Here we search for the biaxial strain in the (0001) plane that gives SiGe (P3m1) a mean nearest-neighbour distance of 2.4113 Å, with a tolerance of 0.0008 Å, by running PBEsol calculations in GPAW. Runs are available at 0, +1.2, +2.4 and +3.6 % and at no other settings.

Our starting point is +1.2 %, which gives 2.4074 Å. Our current value is too low. Because stretching a crystal usually moves its atoms apart, the next run uses +3.6 %, and the result is 2.4134 Å. The straight line through our last two points crosses the target near +2.8 %. Running at +2.4 %, the closest setting, gives 2.4110 Å. This result is close enough to the target, so the search stops after three runs.